Search for a given lattice parameter a among crystals of space group P3m1 that contain antimony

Which of 13 crystals of space group P3m1 that contain antimony has a lattice parameter a of 4.379 Å, within 0.020 Å? Candidates are calculated one after another with WC in SIESTA.

Each candidate's mean atomic mass, known beforehand, is given in the following table.

| candidate | mean atomic mass (u) |
|---|---|
| InAuPdSb | 135.0 |
| Ga2SbP | 73.0 |
| Ga3SbAs2 | 80.1 |
| In2SbP | 95.6 |
| Cu7Ag2Sn2Sb | 85.0 |
| Al2GaSbP2 | 51.2 |
| Al2GaSb2N | 63.5 |
| GaInSb2 | 107.0 |
| In6Sb4AsP | 106.8 |
| In3Sb2P | 103.2 |
| Al2SbP | 51.7 |
| AlInSbN | 69.4 |
| Al2GaSb3 | 81.5 |

The choice is guided by earlier results for crystals of space group P3m1 that contain antimony: those with a higher mean atomic mass mostly have a larger lattice parameter a.

A first calculation, for In6Sb4AsP, yields 4.512 Å. Since the result exceeds the target, In2SbP follows, its mean atomic mass being lower at 95.6 u. The result is 4.392 Å. That value meets the target of 4.379 Å, so this crystal is the one looked for.